At which biaxial strain in the (001) plane does the density of Cu (fcc) reach 9.837 g/cm³, to within 0.005 g/cm³? Calculations with LDA in SIESTA 5.4.2 can answer that. The search is confined to -2.25, -1.5, -0.75 and 0 %, as these are the only settings at which runs can be made.

At −1.5 %, the starting point, the result is 9.886 g/cm³. It is well established that stretching a crystal usually lowers its density. Given that the current value is too high, −0.75 % is the natural next choice, and it yields 9.835 g/cm³. Done: −0.75 % gives 9.835 g/cm³, which meets the target after two runs.